# Notes on share of Ge replaced by Si and the target lattice parameter a of ZnGeO3 (R3c)

The lattice parameter a of ZnGeO3 (R3c) should come to 4.943 Å (tolerance 0.005 Å). The share of Ge replaced by Si is varied, and each setting is calculated with rigid-ion Morse in LAMMPS. We can set up runs at 0, 25, 75 and 100 % and at no other setting.

The first setting tried is 75 %, which gives 4.895 Å. Since the value is too low and the trend is unknown, a test run follows at 0 %: 4.970 Å. On a linear estimate the target lies at about 27 %. The closest setting that can be run is 25 %: 4.944 Å. That is within the tolerance of the target, so the search stops here.